# Screening crystals of space group P4/mmm by formation energy

Goal: among 13 crystals of space group P4/mmm, one with a formation energy of −3.138 eV/atom, within 0.100 eV/atom. Candidates run one by one with MACE-MPA-0 in MACE. From earlier calculations, the candidates have the following mean nearest-neighbour distances.

```
candidate   mean nearest-neighbour distance (Å)
CsTlI2                                   3.8276
TiIr2W                                   2.7378
BaCaZr2O6                                2.2640
EuNb2O6                                  2.0735
Ti4Ni3Ir                                 2.6183
Cd7Sn                                    3.1801
HfNiPb5                                  2.9854
InNi6As                                  2.5299
YCd4SbS4                                 2.7466
CaTiTeO2                                 2.3415
Ca2ZrTiO6                                2.1438
Ba2LaTi3O8                               2.1606
Hf3GeO8                                  2.1667
```

For crystals of space group P4/mmm, earlier results link a larger mean nearest-neighbour distance mostly to a higher formation energy, which guides the next choice.

Hf3GeO8 first: −3.008 eV/atom. This is too high, so a crystal with a smaller mean nearest-neighbour distance is taken next: Ca2ZrTiO6, whose mean nearest-neighbour distance is 2.1438 Å. It gives −3.203 eV/atom. This crystal meets the target of −3.138 eV/atom within tolerance. Search ends.